## Finding the pressure that gives BiVO4 (P-4m2) the density of states at the Fermi level I want

To find the pressure at which BiVO4 (P-4m2) has a density of states at the Fermi level of 0.32 states/eV per atom (within 0.03 states/eV per atom), I ran a series of r2SCAN calculations with VASP. Before these calculations, all structures had been relaxed with PBE. Keep in mind that the available settings are limited to 0, 5, 10 and 20 GPa.

Starting at 5 GPa, the calculation yields 0.20 states/eV per atom. That is lower than wanted. To find out in which direction to move, a second run was done at 0 GPa, with the result 0.15 states/eV per atom. Following a linear estimate based on the last two runs, the target lies near 17.0 GPa. The nearest available choice, 20 GPa, gives 0.81 states/eV per atom. The target is bracketed by the runs at 5 GPa and 20 GPa. Trying 10 GPa, which lies between the two, gives 0.33 states/eV per atom. That is within the tolerance of the target, so the search stops here.